At which biaxial strain in the (001) plane does the minimum direct gap of CsHgF3 (cubic perovskite) reach 3.07 eV, within 0.01 eV? We answer this with r2SCAN+SOC calculations in the unnamed plane-wave code. We take the structures from an earlier relaxation with PBE. We pick the answer from -1, 0, +1 and +2 %, because those are the only settings we can run.

At 0 %, the first calculation yields 3.05 eV. Since the value is too low and one point gives no direction, we add a run at -1 %, which yields 3.07 eV. The result falls within the tolerance, and we stop after two runs.